Ba2TiSnO6 (P4/mmm): volume per atom controlled by strain along [100] under uniaxial stress

Target: a volume per atom of 14.13 Å³ ± 0.01 Å³ for Ba2TiSnO6 (P4/mmm). Setting varied: strain along [100] under uniaxial stress. Method: PET-OMat-S, run in UPET. Only the settings 0, +1, +2 and +3 % are available for runs.

The search starts at +1 %, which gives 13.98 Å³.
+3 % is chosen next, because the value is too low and stretching a crystal usually gives it more volume. It gives 14.13 Å³.
This lies within the tolerance of the target, so no further run is needed. Total: two runs.